# Search among crystals that contain calcium for a given band gap

This search goes through 10 crystals that contain calcium, one at a time, until one shows a band gap of 3.2 eV within 0.2 eV. Method: PBE+U in the unnamed plane-wave code. Each candidate and its volume per atom, computed earlier:

| candidate | structure | volume per atom (Å³) |
|---|---|---|
| CaMg4Sc | F-43m | 25.703 |
| CaYMg4 | F-43m | 26.998 |
| CaLaMg4 | F-43m | 28.293 |
| CaZnC2O6 | R-3 | 11.160 |
| SrCaTi2O6 | Cmmm | 11.951 |
| Ca2ZrTiO6 | I4/m | 12.461 |
| SrCaTi2O6 | Pmm2 | 12.259 |
| CaCO3 | R-3c | 12.671 |
| SrCaZr2O6 | Cmmm | 13.840 |
| SrCaHf2O6 | Cmmm | 13.664 |

In crystals that contain calcium, volume per atom is a useful guide, since earlier results mostly pair a larger volume per atom with a smaller band gap.

First candidate: CaCO3, with a band gap of 5.1 eV. The value lies above the target. A larger volume per atom is called for, and CaMg4Sc, at 25.703 Å³, gives 0.0 eV. To raise the result, the next crystal has a smaller volume per atom: SrCaHf2O6, at 13.664 Å³. Its calculation gives 3.7 eV. A linear estimate from the last two results points to a volume per atom near 15.291 Å³. The closest remaining candidate is SrCaZr2O6, at 13.840 Å³, which gives 3.3 eV. Found after four runs: this crystal is within the tolerance of the target value.